MACE-MPA-0 calculations in MACE 0.3.16 are used to find at which biaxial strain in the (110) plane the mean nearest-neighbour distance of BP (zinc blende) equals 1.9492 Å, within 0.0040 Å. Calculations can be carried out only at the following settings: -2.4, -1.2, 0, +1.2 and +2.4 %.

Starting at 0 %, the result is 1.9609 Å.

At this stage the value is too high. Given that stretching a crystal usually moves its atoms apart, -1.2 % is the setting to try next, and it gives 1.9421 Å. Between the neighbouring settings -1.2 % and 0 % lies the target of 1.9492 Å, but neither result is within the tolerance. The nearest result belongs to -1.2 %, at 1.9421 Å. Interpolating linearly between the two gives about -0.7 % as the point where the target would be reached.